**Effect of biaxial strain in the (0001) plane on the band gap of Al2CS (R3m)**

The biaxial strain in the (0001) plane is varied until the calculated band gap of Al2CS (R3m) comes within 0.01 eV of 0.83 eV. All runs use PBE in Quantum ESPRESSO. The admissible settings for a run are limited to -3.6, -2.4, -1.2 and 0 %.

Starting at -2.4 %, the calculation gives 0.74 eV. With the value too low and the trend unknown, the next run is placed at -1.2 %, giving 0.83 eV. The result 0.83 eV at -1.2 % meets the target, and the search ends after two runs.